For Bi2Sb4Te6Se3 (single layer), the minimum direct gap depends on the biaxial strain in its plane. We look for the setting that gives 0.71 eV, within 0.02 eV, using PBE in GPAW. Runs can only be made at 0, +1, +2 and +4 %.

The first run, at 0 %, gives 0.95 eV. The first setting tried was the outermost one available. The value it produced was too high. Only one direction is left open. The next run uses +2 % and returns 0.72 eV. That is close enough to 0.71 eV, and we can stop here.